# Matching a target band gap within a set of crystals that contain silicon

The question is which of 11 crystals that contain silicon has a band gap of 1.2 eV, within 0.2 eV. The band gap is calculated for one candidate at a time with MS2 in VASP. All structures used here come from an earlier relaxation with PBEsol.

As a guide, the mean atomic mass of all candidates is listed here.

| candidate | structure | mean atomic mass (u) |
|---|---|---|
| HfSi | Cmcm | 103.3 |
| CaNi2Si2 | I4/mmm | 42.7 |
| HfSi4GeN8 | Pm | 34.0 |
| Pt6Si2Ge | P-6 | 144.4 |
| TiSi3C4 | P-4m2 | 22.5 |
| SiGeO4 | P2 | 27.5 |
| SiO2 | P4_12_12 | 20.0 |
| Si2GeN4 | P2_1/m | 26.4 |
| SiGeO4 | Imm2 | 27.5 |
| Si4SnC5 | I-4 | 29.1 |
| SiGe3 | P3m1 | 61.5 |

Among crystals that contain silicon, the earlier results show a trend: a higher mean atomic mass mostly comes with a smaller band gap. This tells us where to look.

The first candidate is SiO2, with a band gap of 6.0 eV.

Since the result is too high, I moved to a crystal with a higher mean atomic mass, namely HfSi (103.3 u), which gives 0.0 eV.

That is too low, so the next candidate should have a lower mean atomic mass: SiGe3, with 61.5 u. It gives 0.4 eV.

This is too low. Going to a lower mean atomic mass leads to CaNi2Si2, at 42.7 u, which gives 0.0 eV.

Against the trend, CaNi2Si2 ends up further from the target. That means the mean atomic mass does not account for everything. Since the result is too low, I moved to a crystal with a lower mean atomic mass, namely TiSi3C4 (22.5 u), which gives 1.3 eV.

So this is the one, and the search ends after five runs.